# Search over biaxial strain in the (100) plane for a chosen in-plane stress of Ba2TiSnO6 (Pmm2)

The question was at which biaxial strain in the (100) plane the in-plane stress of Ba2TiSnO6 (Pmm2) would be 3.06 GPa, with a tolerance of 0.60 GPa. It was answered by runs with PBE in VASP. Only the settings -2.4, -1.2, +1.2 and +2.4 % were open to calculation.

At +2.4 %, the starting point, the result was 4.98 GPa. +1.2 % was tried next and gave 2.67 GPa. It had been chosen because the value was too high and because more stretching needs more tensile stress. The target of 3.06 GPa was thereby met within the tolerance, and the search ended after two runs. Interpolated between the runs, 3.06 GPa itself would have been obtained at about +1.40 %.